## Minimum direct gap of MgSiO3 (C2/m) as a function of thickness of a film with (100) faces

The task is to determine the thickness of a film with (100) faces at which the minimum direct gap of MgSiO3 (C2/m) reaches 2.957 eV, within 0.020 eV. This is addressed by calculations with PBEsol in VASP 6.6.1. Calculations are available only at the following settings: 5.2, 10.3, 15.5 and 20.7 Å.

The starting point is 20.7 Å. The result there is 3.308 eV. With the first run at the limit of the range giving too high a value, the remaining settings all lie on one side of it. Of these, 10.3 Å is taken next. The result is 3.198 eV. The direction was correct but the step too short. Continuing to 5.2 Å gives 2.967 eV. This is within the tolerance of the target, and the search ends.